The aim here is to find the biaxial strain in its plane at which NiSe (single layer) attains a mean nearest-neighbour distance of 2.3418 Å, to within 0.0006 Å. The mean nearest-neighbour distance is computed with PBE in VASP. No settings other than 0, +1, +2 and +4 % were considered in the runs.

The first run, at 0 %, gives 2.3394 Å.
The current value is too low, and the physics offers a clear guide here: stretching a crystal usually moves its atoms apart. Following this, the search turns to +1 %, where the value is 2.3415 Å.
The value falls within the tolerance, and the search stops here, having used two runs.